Sn4AsClF4 (Cm): reaching a target lattice parameter b by varying the pressure

Our aim is a lattice parameter b of 7.496 Å for Sn4AsClF4 (Cm), within 0.020 Å, by choosing the pressure. We find the right setting through rev-vdW-DF2 calculations done with VASP. Calculations can be run only at the settings 0, 1.5, 3, 4.5 and 6 GPa.

We start with 4.5 GPa and obtain 7.319 Å. The result is too low. Physics helps with the next choice here: pressure usually shortens the lattice parameters. Following this, we move to 1.5 GPa, which gives 7.502 Å. That lies close enough to the target of 7.496 Å, and the search is complete after two runs. By interpolation between the runs, the exact value 7.496 Å corresponds to about 1.60 GPa.